At what biaxial strain in the (001) plane does the volume per atom of HgTe (zinc blende) come to 32.9 Å³, within 0.1 Å³? I answered this with Stillinger-Weber calculations in LAMMPS. In practice, runs were possible at the following settings and no others: -4.5, -3, -1.5 and 0 %.

Starting at 0 % gives a value of 33.7 Å³. It is known that stretching a crystal usually gives it more volume. As the result up to this point was too high, this pointed towards -1.5 %, which gave 33.3 Å³.

A linear estimate based on the last two runs gives about -3.0 %. The nearest available setting is -3 %, and there the result is 32.9 Å³. Since this is within the tolerance, the search stopped at this point, having taken three runs.